At which strain along [0001] under uniaxial stress does the density of Ga3InO6 (R3) come to 6.44 g/cm³, within 0.01 g/cm³? We answer this with PBE calculations in VASP 6.6.1. Runs are available at -1.2, 0, +1.2 and +2.4 % and at no other setting.

We start at +1.2 % and obtain 6.39 g/cm³. The value so far is too low. Since stretching a crystal usually lowers its density, the search moves to 0 %, which gives 6.44 g/cm³. This falls inside the tolerance, and no further run is needed.